### Finding the pressure that gives Al2Au (antifluorite) its wanted product of resistivity and mean free path

We ask at which pressure the product of resistivity and mean free path of Al2Au (antifluorite) reaches 10.151 ×10⁻¹⁶ Ω m², within 0.020 ×10⁻¹⁶ Ω m², and answer this with calculations using RPBE in VASP. All calculations start from structures that PBEsol had already relaxed. Runs are available at 0, 2.5, 5, 7.5 and 10 GPa and at no other settings.

The first run, at 7.5 GPa, gives 9.819 ×10⁻¹⁶ Ω m². This is too low, and a single run does not show which way to go, so a second run follows at 2.5 GPa. It gives 10.021 ×10⁻¹⁶ Ω m². The two most recent runs define a straight line that meets the target at about −0.7 GPa. The run at 0 GPa, the nearest available setting, gives 10.142 ×10⁻¹⁶ Ω m². The search ends at 0 GPa, where 10.142 ×10⁻¹⁶ Ω m² meets the target after three runs.